The search runs over 11 crystals that contain cadmium. The target minimum direct gap is 1.587 eV, within 0.070 eV. One candidate at a time gets an HLE17 calculation in VASP. All structures had already been relaxed with r2SCAN. The values here were calculated on those structures.

For each candidate, the mean atomic mass is already known. Here it is:

| candidate | structure | mean atomic mass (u) |
|---|---|---|
| ZnCdSe2 | P3m1 | 84 |
| CdS | wurtzite | 72 |
| ZnCdGe2P4 | I-4 | 56 |
| MgCdSe2 | P-4m2 | 74 |
| CdAg2SiSe4 | I-42m | 84 |
| MgCdS2 | P-4m2 | 50 |
| Mg2ZnCd2Te5 | R3m | 98 |
| CdAg2GeSe4 | I-42m | 90 |
| Mg2Cd2HgTe5 | R3m | 111 |
| CdZnS2 | P3m1 | 60 |
| CdAg2SnSe4 | I-42m | 95 |

Among crystals that contain cadmium, earlier results link the two properties. A higher mean atomic mass mostly comes with a smaller minimum direct gap. That guides the next choice.

Take CdS first. It gives 2.235 eV.

The result is too high, so the next mean atomic mass should be higher. CdAg2GeSe4 has 90 u. It gives 0.661 eV.

Below target. We go to MgCdSe2, with its lower mean atomic mass of 74 u, and get 2.436 eV.

That is too high. So we want a crystal whose mean atomic mass is higher. We take ZnCdSe2, with a mean atomic mass of 84 u. It gives 1.589 eV.

That is close enough to the target. This crystal is the one, and it took four runs to find.